For Co3S4 (Fd-3m), the biaxial strain in the (001) plane is varied until the calculated mean nearest-neighbour distance equals 2.1624 Å within 0.0008 Å. All runs use MACE-MPA-0 in MACE. Calculations are available only at the settings 0, +0.75, +1.5 and +2.25 %.

The search begins at +2.25 %, where the result is 2.1787 Å. At this stage the value was too high. It is known that stretching a crystal usually moves its atoms apart. The search therefore turned to +1.5 %, and the result was 2.1729 Å.

A linear estimate from the last two results places the target near +0.14 %. The closest setting that can be used is 0 %, and it yields 2.1621 Å. Since this value is within the tolerance of the target value, no further runs are needed.